This search covered 8 crystals that contain aluminium and sought a minimum direct gap of 0.83 eV, within 0.10 eV. Each candidate was calculated individually with LDA using CP2K 2026.2. The crystal structures had been relaxed with PBE+D3(BJ) before these calculations.

Each candidate is listed below together with its known mean atomic mass.

| candidate | structure | mean atomic mass (u) |
|---|---|---|
| AlB7N8 | Amm2 | 13.4 |
| AlB5N6 | Amm2 | 13.8 |
| AlB3N4 | Imm2 | 14.4 |
| AlB3N4 | P-6m2 | 14.4 |
| Al2SeS | P3m1 | 41.2 |
| AlB5As6 | Amm2 | 44.2 |
| AlB5P6 | Amm2 | 22.2 |
| AlB5N6 | R32 | 13.8 |

Candidates were chosen according to earlier findings for crystals that contain aluminium, in which a higher mean atomic mass mostly accompanied a smaller minimum direct gap. The first candidate was AlB5As6, with a calculated minimum direct gap of 0.68 eV. The result fell short of the target, so a candidate with a lower mean atomic mass was calculated next. For AlB5P6, with 22.2 u, the result was 0.80 eV. The search among crystals ended here, as this candidate matched the target within the tolerance.